## Which share of In replaced by Al gives InSe (R3m) the wanted lattice parameter a

PET-MAD-S 1.6+D3(BJ) calculations in UPET are used to find the share of In replaced by Al that gives InSe (R3m) a lattice parameter a of 3.991 Å. A result within 0.003 Å counts as a match. Runs are available only at 0, 7.14, 12.5 and 25 %.

Starting at 12.5 % gives a value of 3.975 Å. This falls short of the target. To learn which way the value moves, the next run is at 25 %. The result is 3.942 Å.

By a straight line through the last two results, the target lies at about 6.4 %. 7.14 % is the nearest setting that can be used. It gives 3.990 Å. This lies close enough to the target of 3.991 Å. The search stops after three runs.